How the biaxial strain in the (111) plane must be set to reach the wanted mean nearest-neighbour distance in AlRu (CsCl type)

The mean nearest-neighbour distance of AlRu (CsCl type) is to be brought to 2.5938 Å, within 0.0030 Å, by choosing the biaxial strain in the (111) plane. Each run is a PBE calculation in VASP 6.6.1. Restrict the search to -2.25, -1.5, -0.75 and 0 %, since these are the only settings at which runs can be carried out.

A first calculation at 0 % yields 2.6010 Å.

So far the result is too high, and stretching a crystal usually moves its atoms apart. This points to -0.75 %, where we obtain 2.5851 Å. No setting meets the tolerance. The neighbouring settings -0.75 % and 0 % give results either side of the target of 2.5938 Å, but neither lies close enough. The nearer is 0 %, with 2.6010 Å, and a straight line between the two results reaches 2.5938 Å at about -0.34 %.